For Ba3Ge4 (Cmmm), find the biaxial strain in the (001) plane at which the density comes to 5.503 g/cm³ within 0.006 g/cm³. Each run is a calculation with PBEsol in GPAW. Results can be obtained for -1.5, -1, -0.5 and 0 %, and for no other settings.

At 0 %, the first run gives 5.489 g/cm³. The value so far is too low. Since stretching a crystal usually lowers its density, the next setting is -0.5 %, which gives 5.519 g/cm³. The target of 5.503 g/cm³ lies between the results for -0.5 % and 0 %, which are neighbouring settings, but neither result is within the tolerance. The closest is 0 %, with 5.489 g/cm³. A straight line between the two results reaches the target at about -0.23 %.